Calculations with r2SCAN+D3(BJ) in GPAW 26.7.0 are used to determine the strain along [0001] under uniaxial stress at which the minimum direct gap of Al3SbAs2 (P3m1) equals 1.30 eV, within 0.01 eV. Calculations can be carried out at the following settings only: -1.5, -0.75, 0, +0.75 and +1.5 %.

The first run, at −1.5 %, gives 1.36 eV. The value from the first run, made at a limiting setting, is too high. The search is thus confined to one side, and −0.75 % is tried next, giving 1.33 eV. A straight-line estimate from the last two runs gives approximately 0.00 %. The nearest possible setting, 0 %, is taken, and a value of 1.30 eV results. Since this lies within the tolerance, no further run is needed.

In the table that follows, the runs are reproduced in the sequence in which they were carried out.

| strain (%) | minimum direct gap (eV) |
|---|---|
| −1.5 | 1.36 |
| −0.75 | 1.33 |
| 0 | 1.30 |